Using PBE in VASP 6.6.1, we look for the pressure that brings the volume per atom of ZrHf2TiO8 (Pmm2) to 10.726 Å³, allowing a tolerance of 0.040 Å³. Calculations are available only at the following settings: 0, 5, 10 and 15 GPa.

At 0 GPa, the initial run returns 11.046 Å³. The current value is too high, and the physics offers a clear guide here: pressure lowers the volume per atom. Following this, the search turns to 10 GPa, where the value is 10.476 Å³. From a linear estimate based on the last two runs, the target should lie near 5.6 GPa. A run at the nearest available setting, 5 GPa, gives 10.734 Å³. That result is close enough to the target, so no further runs are needed. In total the search took three runs.